The task: find the biaxial strain in the (001) plane at which the mean nearest-neighbour distance of Zn3CdTeSeS2 (Cm) comes to 2.420 Å, within 0.001 Å. The runs use PET-OMAD-S in UPET 0.3.1. We may pick from 0, +0.5, +1 and +1.5 %. No other setting can be run.

We start at 0 %. The result is 2.412 Å.

Our value is too low. Because stretching a crystal usually moves its atoms apart, the search moves toward +1 %. That run gives 2.420 Å. It meets the tolerance. In total the search took two runs.